Finding, among rubidium-doped crystals, a crystal that meets a required maximum gap near the Fermi level

The task is to find one of 11 rubidium-doped crystals whose maximum gap near the Fermi level is 5.158 eV, within 0.200 eV. The maximum gap near the Fermi level is obtained from calculations with PBE in VASP 6.6.1, made for a single candidate at a time. The change in volume per atom of each candidate is already known from earlier calculations and is listed in the following table.

| candidate | crystal structure | defect | change in volume (%) |
|---|---|---|---|
| CsMgCl3 | P6_3/mmc | Rb-doped, cell of 30 atoms | -1.091 |
| Ba2ZrTiO6 | Fm-3m | Rb-doped, cell of 40 atoms | 0.087 |
| CsHF2 | I4/mcm | Rb-doped, cell of 32 atoms | -1.875 |
| K2LiAgS2 | P-4m2 | Rb-doped, cell of 24 atoms | 1.225 |
| Cs2SnCl6 | Fm-3m | Rb-doped, cell of 36 atoms | -1.044 |
| BaTiO3 | R3m | Rb-doped, −1.6% biaxial strain in the (0001) plane, cell of 35 atoms | -0.082 |
| K6BrCl5 | P2/m | Rb-doped, cell of 24 atoms | 1.262 |
| CsLiSO4 | P6_3 | Rb-doped, cell of 28 atoms | -1.681 |
| K2PH4N | Pm | Rb-doped, cell of 32 atoms | 1.956 |
| KNaTiF6 | F-43m | Rb-doped, cell of 36 atoms | 0.985 |
| K5Sr2Sb3 | I4/mmm | Rb-doped, cell of 30 atoms | 0.360 |

Earlier results for rubidium-doped crystals show that those with a larger change in volume per atom mostly have a smaller maximum gap near the Fermi level. This guides the choice among the candidates.

For the first candidate, Rb-doped K2LiAgS2, the maximum gap near the Fermi level is found to be 1.397 eV. Since the result falls short of the target, we turn to a smaller change in volume per atom and take Rb-doped Cs2SnCl6, with -1.044 %, which gives 2.651 eV. As the last result is too low, we move to Rb-doped CsLiSO4, whose change in volume per atom is smaller at -1.681 %, and obtain 5.376 eV. As the last result is too high, we move to Rb-doped CsMgCl3, whose change in volume per atom is larger at -1.091 %, and obtain 5.075 eV. This is the crystal that was sought, and the search ends here.